For 11 crystals of three elements, the aim was to find one with a formation energy of -2.85 eV/atom, within 0.10 eV/atom. The formation energy was obtained one candidate at a time, with r2SCAN in VASP 6.6.1. For each candidate the mean nearest-neighbour distance was known beforehand from earlier calculations, as shown in the following table.

```
candidate,structure,mean nearest-neighbour distance (Å)
ScCuS2,I-42d,2.355
NaBiTe2,Fdd2,3.010
HfCuSn,P6_3mc,2.680
Zn5Te4Se,Cm,2.573
TaRuSb,half-Heusler,2.666
Rb2HgO2,I4/mmm,2.303
Sc2Ge2O7,C2/m,1.809
Ca3GeSe4,Pmmm,2.917
CoPt2Si6,P-3m1,2.361
Ag2AuSn,P3m1,2.889
ZrSnO4,Pnc2,2.035
```

Earlier results for crystals of three elements show that those with a larger mean nearest-neighbour distance mostly have a higher formation energy, and this was used to guide the choice of candidates.

First, Zn5Te4Se was calculated, with a result of -0.61 eV/atom. Too high a result was obtained, and the next candidate, Sc2Ge2O7, was picked for its smaller mean nearest-neighbour distance of 1.809 Å. Its result is -2.79 eV/atom. This agrees with the target of -2.85 eV/atom within the tolerance, and the search was concluded with this crystal. In total, two runs were made.